**Search over strain along [110] under uniaxial stress for a target volume per atom in Si (I4_1/amd)**

Goal: find the strain along [110] under uniaxial stress at which the volume per atom of Si (I4_1/amd) reaches 15.14 Å³, within 0.02 Å³. We run r2SCAN calculations in VASP. We can run the calculations only at -2.4, -1.2, 0, +1.2 and +2.4 %.

We begin with 0 %, which yields 15.26 Å³.
So far the value is too high, and stretching a crystal usually gives it more volume. This points to −1.2 % as the next setting. It gives 15.14 Å³.
That is within the tolerance. The search takes two runs in total.